**Setting biaxial strain in the (10-10) plane so that WC (WC type) has the wanted Drude plasma energy**

The aim is to find the biaxial strain in the (10-10) plane at which WC (WC type) has a Drude plasma energy of 3.135 eV, to within 0.010 eV. The runs use PBEsol in the unnamed code. The settings available for the runs are 0, +0.75, +1.5 and +2.25 %, and no others.

The search opens with a run at 0 %, which gives 3.322 eV.

The value from the first run, made at the extreme setting, is too high. With only one direction left, we take +1.5 % next. The result is 3.139 eV. The value lies within the tolerance of the target, so no further runs are needed.